### Screening crystals that contain lithium for a target formation energy

One of 13 crystals that contain lithium is wanted whose formation energy is -1.838 eV/atom within 0.090 eV/atom. The formation energy comes from MACE-MPA-0 runs in MACE 0.3.16, one crystal per run.

Previous calculations provide the mean nearest-neighbour distance for each candidate, shown in the table.

```
candidate        structure  mean nearest-neighbour distance (Å)
LiZn              P4_2/mmc                                2.677
Li4In2CoCu             R3m                                2.695
Li2CdSiS4              I-4                                2.278
CsLiTa2O6             Amm2                                2.027
LiPS2                P-3m1                                2.530
Li2AlRhO4            P-3m1                                1.844
BaLi2MgAsPO8            P3                                1.811
Li4InAg3S4           P-43m                                2.634
LiCuO2                P3m1                                1.954
BaLi2Si               Pmmn                                2.875
Li2NbCuO4            P-6m2                                1.992
LiTbSn        half-Heusler                                2.864
NaLiFe2Sb2            P4mm                                2.731
```

In earlier results for crystals that contain lithium, mean nearest-neighbour distances and formation energies mostly rise together: a larger mean nearest-neighbour distance, a higher formation energy. The selection follows this trend.

1. Starting with Li4In2CoCu, the formation energy comes out at -0.118 eV/atom.
2. Too high, so next comes a crystal with a smaller mean nearest-neighbour distance: LiCuO2, at 1.954 Å. It gives -1.109 eV/atom.
3. The result is above the target. We move to a smaller mean nearest-neighbour distance and take BaLi2MgAsPO8 (1.811 Å), which gives -2.487 eV/atom.
4. The linear estimate is a mean nearest-neighbour distance of about 1.878 Å. Of the remaining candidates, Li2AlRhO4 comes closest with 1.844 Å, and it gives -1.869 eV/atom.

That is the crystal sought. Search complete after four runs.